We search 9 crystals that contain aluminium for one with a minimum direct gap of 0.38 eV, give or take 0.05 eV, running LDA in SIESTA for one candidate at a time.

Each candidate comes with a known mean atomic mass, as follows:

| candidate | mean atomic mass (u) |
|---|---|
| Al4GaAs5 (Imm2) | 55 |
| Sc2AlN3 (Cmcm) | 26 |
| Al2GaAs3 (I-4m2) | 58 |
| AlCuO2 (R-3m) | 31 |
| Al3Ga2AsP4 (R3m) | 42 |
| Al4TeSeS2 (P3m1) | 47 |
| AlAuTe2 (I-42d) | 120 |
| Sc3AlB2N6 (Cm) | 22 |
| GaAlP2 (P-4m2) | 40 |

Among crystals that contain aluminium, a higher mean atomic mass mostly goes with a smaller minimum direct gap, according to earlier results. The search uses this to pick candidates.

The calculation for AlCuO2, our first pick, gives 2.63 eV. That is too high, so we move to a crystal with a higher mean atomic mass: AlAuTe2, at 120 u. It gives 0.37 eV. This crystal fits 0.38 eV, so the search closes after two runs.